### Crystals of space group P6/mmm that contain antimony: looking for a chosen volume per atom

Among 10 crystals of space group P6/mmm that contain antimony I want to find one with a volume per atom of 42.14 Å³, within 0.60 Å³. The volume per atom is computed with PBE in VASP for one candidate after another.

I already know the mean atomic mass of all candidates. Here it is:

```
candidate  mean atomic mass (u)
ScSb2N3                      55
Sc2SbAs                      72
Al3Sb2P                      59
ScBSb3                       84
Cu3Sb2                       87
Mo2Sb                       105
In3Sb2As                    110
B2SbN                        39
Zn2SbO3                      50
SrHfSb2                     127
```

Earlier results for crystals of space group P6/mmm that contain antimony show that those with a higher mean atomic mass mostly have a larger volume per atom. I use this to guide my choice.

1. I start with ScBSb3, whose volume per atom comes out at 30.01 Å³.
2. That is too low, so I turn to a crystal with a higher mean atomic mass: SrHfSb2, at 127 u. It gives 42.46 Å³.

This is near enough to 42.14 Å³, and I take this crystal as the one sought.